## Finding the right strain along [0001] under uniaxial stress for a chosen mean nearest-neighbour distance in MgPbSeS (R3m)

The aim is to find the strain along [0001] under uniaxial stress that gives MgPbSeS (R3m) a mean nearest-neighbour distance of 2.7397 Å, within 0.0006 Å. This is worked out with a series of calculations using LDA in CP2K. Only -2.4, -1.2, 0, +1.2 and +2.4 % are available as settings for the runs.

To begin with, a run at 0 % gives 2.7447 Å.

The value so far is too high. Since stretching a crystal usually moves its atoms apart, the next setting to try is -2.4 %, which gives 2.7396 Å.

This meets the target of 2.7397 Å within the tolerance, so no further runs are needed. In all, the search took two runs.